This section describes a search among 9 crystals that contain scandium for an effective electron mass of 0.86 mₑ, allowing 0.02 mₑ. Candidates are calculated one at a time with PBE in VASP.

As a starting point, earlier calculations supply the band gap of each candidate, summarised below.

```
candidate	band gap (eV)
Sc4Al2InN7 (R3m)	0.815
YScAl8In2N12 (Cm)	2.460
Y2ScAlO6 (R-3)	4.374
Lu2ScInN4 (R3m)	0.936
La3ScO6 (R3)	4.032
Sc5InN6 (Cmmm)	0.389
ScAlB2N4 (P3m1)	1.949
ScAlAg2O4 (P-6m2)	1.552
ScAlCu2O4 (C2/m)	1.914
```

Among crystals that contain scandium, a larger band gap mostly goes with a larger effective electron mass, as earlier results show. This tells us which candidates to try first.

1. The first candidate is Sc5InN6. Its effective electron mass is 0.27 mₑ.
2. Too low. Following the rule of thumb, we move to a larger band gap and calculate YScAl8In2N12 (2.460 eV), which gives 0.29 mₑ.
3. To raise the value, the next candidate is Y2ScAlO6, with a larger band gap, namely 4.374 eV. Its result is 0.87 mₑ.

The result agrees with the target within the tolerance, so the search ends with this crystal.